# Finding a wanted volume per atom among crystals of space group Cmcm that contain oxygen

This search asks which of 9 crystals of space group Cmcm that contain oxygen reaches a volume per atom of 13.52 Å³, within 0.09 Å³. The volume per atom is computed for a single candidate at each step, with PBE+U in VASP. The candidates and their mean atomic mass, which is known in advance, are as follows.

| candidate | mean atomic mass (u) |
|---|---|
| KNiCuO2 | 38.67 |
| Mg2CoBiO6 | 41.25 |
| MnCrO4 | 28.49 |
| Mg2CrBiO6 | 40.56 |
| RbVAgO3 | 48.71 |
| VNiO3F2 | 27.95 |
| MnI2O7 | 42.07 |
| Mg2CrPO6 | 22.76 |
| Na6VO5 | 22.41 |

Earlier results for crystals of space group Cmcm that contain oxygen show that those with a higher mean atomic mass mostly have a larger volume per atom. We use this to guide the choice.

We start with KNiCuO2, whose volume per atom comes out as 14.86 Å³.

That is too high, so the next candidate should have a lower mean atomic mass: MnCrO4, with 28.49 u. It gives 13.47 Å³.

That is a hit: MnCrO4 gives 13.47 Å³, close enough to 13.52 Å³, found after two runs.